We look for the biaxial strain in the (001) plane that brings the reflectance at 589 nm of Cu2HgSnSe4 (I-42m) to 29.85 %, allowing a deviation of 0.10 %. Each run uses PBEsol in GPAW 26.7.0. Keep in mind that the crystal can be computed at -1.2, 0, +1.2 and +2.4 % only.

A first run is made at 0 %, and it gives 31.32 %.

Since the result is too high and one point alone does not give a direction, a second run follows at +1.2 %. The result is 29.90 %.

The result at +1.2 %, 29.90 %, lies close enough to 29.85 %. The search ends here.